### Share of Be replaced by Mg required for a given volume per atom of Be5CdTe6 (P31m)

This memo describes a search for the share of Be replaced by Mg at which Be5CdTe6 (P31m) has a volume per atom of 34.984 Å³, with a tolerance of 0.500 Å³. The calculations use PET-OMat-S in UPET. Only the following settings can be evaluated: 0, 20, 60, 80 and 100 %.

The starting point is 0 %. The result there is 24.639 Å³.

With the first run at the limit of the range giving too low a value, the remaining settings all lie on one side of it. Of these, 20 % is taken next. The result is 26.630 Å³.

The last step went in the right direction but not far enough. The next run, at 80 %, gives 32.565 Å³.

As the last step was in the right direction but too small, the setting is advanced to 100 %. The result is 34.828 Å³.

This meets the tolerance, and the search is complete after four runs.